# How we picked a crystal by its band gap from crystals that contain mercury

Here the task was to find, among 9 crystals that contain mercury, a crystal with a band gap of 0.9 eV (tolerance 0.1 eV). We worked through them one by one with PBE+D3(BJ) calculations in Quantum ESPRESSO. All the crystal structures had been relaxed beforehand with r2SCAN, and those were the structures the calculations used. We already had the mean atomic mass for each candidate, as the table below shows.

```json
[
  {"candidate": "CdHgS2", "structure": "Pmn2_1", "mean atomic mass (u)": 94.28},
  {"candidate": "MgHg3Se4", "structure": "Pm", "mean atomic mass (u)": 117.74},
  {"candidate": "MgHg3S4", "structure": "Pm", "mean atomic mass (u)": 94.29},
  {"candidate": "ZnCd2HgS4", "structure": "P3m1", "mean atomic mass (u)": 77.38},
  {"candidate": "Zn3Cd2HgS6", "structure": "P1", "mean atomic mass (u)": 67.83},
  {"candidate": "ZnHg5Te6", "structure": "P31m", "mean atomic mass (u)": 152.83},
  {"candidate": "Zn3CdHg2S6", "structure": "P1", "mean atomic mass (u)": 75.17},
  {"candidate": "Zn2CdHgS4", "structure": "Cm", "mean atomic mass (u)": 71.50},
  {"candidate": "ZnHgS2", "structure": "Cm", "mean atomic mass (u)": 82.52}
]
```

The choice was guided by earlier results for crystals that contain mercury, where those with a higher mean atomic mass mostly had a smaller band gap.

We started with ZnHg5Te6, which gave 0.0 eV. The value was too low. Next came MgHg3S4, a crystal with a lower mean atomic mass (94.29 u), and it gave 0.2 eV. Since the result was below the target, we moved to a lower mean atomic mass and took Zn3Cd2HgS6 (67.83 u), which gave 1.2 eV. A straight line through the last two results put the target at a mean atomic mass of about 75.77 u. Of the crystals left, Zn3CdHg2S6 came nearest, with 75.17 u, and it gave 0.9 eV. So this was the crystal we had been looking for.